Using r2SCAN in VASP 6.6.1, we calculate the band gap of 10 crystals of space group I4/mmm that contain sulfur one at a time until one reaches 0.410 eV, within 0.050 eV.

Earlier calculations give the formation energy of each candidate, as listed in the following table.

| candidate | formation energy (eV/atom) |
|---|---|
| MgCu2S2 | -0.49 |
| W2S5O | -0.37 |
| Cu2Pt2Te3S | -0.04 |
| BeCu2S2 | 0.24 |
| SrCu2S2 | -1.07 |
| Cu2PbS2 | -0.35 |
| Sb2TeS2 | -0.01 |
| CsS2 | -0.69 |
| Pb3Te2S | -0.52 |
| Na6SeS2 | -1.28 |

The choice of candidates is guided by earlier results for crystals of space group I4/mmm that contain sulfur, in which a higher formation energy usually came with a smaller band gap.

1. The first candidate is Cu2PbS2, and its band gap comes out as 0.344 eV.
2. This is too low, so a crystal with a lower formation energy is chosen next: W2S5O, with a formation energy of -0.37 eV/atom. It gives 0.000 eV.
3. Against the guiding tendency, W2S5O ends up further from the target, a reminder that the formation energy is not all that counts. We carry on. Since the value is too low, we move to a crystal with a lower formation energy, namely Pb3Te2S at -0.52 eV/atom. Its result is 0.567 eV.
4. Drawing a straight line through the two most recent results, the target corresponds to a formation energy of roughly -0.48 eV/atom. Of the candidates left, MgCu2S2 (-0.49 eV/atom) is nearest, and its result is 0.388 eV.

The search thus ends with this crystal, which matches the target of 0.410 eV within the tolerance. In total it took four runs.